Goal: find, among 12 crystals of space group P-3m1, a crystal whose band gap is within 0.100 eV of 2.572 eV. The band gap of each candidate is calculated separately with optB88-vdW in SIESTA. The following table gives the known mean atomic mass of every candidate.

```
candidate,mean atomic mass (u)
SrCd2As2,92
CdZnS2,60
TaPtSe4,115
NbAl2Ru3,75
Ba3Hf2TiO9,64
InAgBr2,96
Hf3SnSe8,107
WMo3N4,66
LaScAl2O6,33
Bi4SeS,158
Li2CuCl3,31
Sc2Ge2Te5,97
```

For crystals of space group P-3m1, earlier results indicate that the band gap is mostly smaller where the mean atomic mass is higher. The choice of candidates follows this trend.

First, CdZnS2 is calculated. Its band gap is 1.036 eV.

To bring the value up, Li2CuCl3 is chosen for its lower mean atomic mass of 31 u. It yields 2.512 eV.

This crystal fits the requirement within the tolerance, which completes the search after two runs.